The aim is to find the pressure at which the density of TaWMo2Si8 (Cmm2) equals 8.052 g/cm³ to within 0.010 g/cm³. Calculations were performed with r2SCAN+rVV10 in VASP. Within this data set, the setting takes the values 0, 1.5, 3 and 6 GPa only.

The initial calculation at 0 GPa yields 7.950 g/cm³. Because pressure raises the density and the present value is too low, setting 1.5 GPa was taken next. It gave 8.004 g/cm³. Drawing a straight line through the last two points places the target at about 2.8 GPa. The run at 3 GPa, the nearest available setting, gives 8.057 g/cm³. The deviation from the target of 8.052 g/cm³ is within the tolerance, and the search ends after three runs.